Out of 14 crystals that contain gallium, we want one whose band gap comes to 0.44 eV, with a tolerance of 0.10 eV. The band gap is computed with PW91 in FLEUR MaX-R8.1, one candidate after another. The crystal structures had been relaxed with PBEsol before these calculations. The table below lists the mean atomic mass of each candidate, which is already known.

```
candidate  structure  mean atomic mass (u)
ScZnGaO4         R3m                 34.87
LiGa4Fe6        R-3m                 56.45
AlGaIn2N4         Pm                 47.80
GaAl3N4         P3m1                 25.84
AlGaSbP         Pmm2                 62.36
GaAlN2          R-3m                 31.18
Sc2GaN3       I4/mmm                 33.61
YGa3Pt         I-4m2                 98.63
GaCuAg          I4mm                 80.38
GaInAsN         Pmm2                 68.37
GaInAg2O4       P2/m                 58.03
YGa2InN4        Pmmm                 49.90
ScGaN2         P-4m2                 35.67
LaGaRu        P4/nmm                103.23
```

Among crystals that contain gallium, a higher mean atomic mass mostly goes with a smaller band gap, according to earlier results. That helps us decide which candidate to try. Our first candidate, LaGaRu, gives a band gap of 0.00 eV. Too low. We pick YGa3Pt, whose mean atomic mass is lower at 98.63 u, and obtain 0.00 eV. Since the result is too low, the next candidate should have a lower mean atomic mass. We take GaInAsN (68.37 u) and get 0.00 eV. We are below the target. The next crystal, GaInAg2O4, has a lower mean atomic mass (58.03 u) and gives 0.40 eV. That matches the target within the tolerance, and the search ends with this crystal.